Search over biaxial strain in its plane for a target mean nearest-neighbour distance of Si3Ge3As2P4 (single layer)

Target: mean nearest-neighbour distance of Si3Ge3As2P4 (single layer) equal to 2.334 Å (tolerance 0.002 Å). Varied: biaxial strain in its plane. Method: PBEsol, GPAW. Calculations are available only at 0, +1, +2 and +4 %.

The search starts at 0 %, which gives 2.318 Å. Value so far: too low. Physically, stretching a crystal usually moves its atoms apart. The search therefore moves to +2 %, with the result 2.334 Å. The result matches 2.334 Å within the tolerance. The search ends after two runs.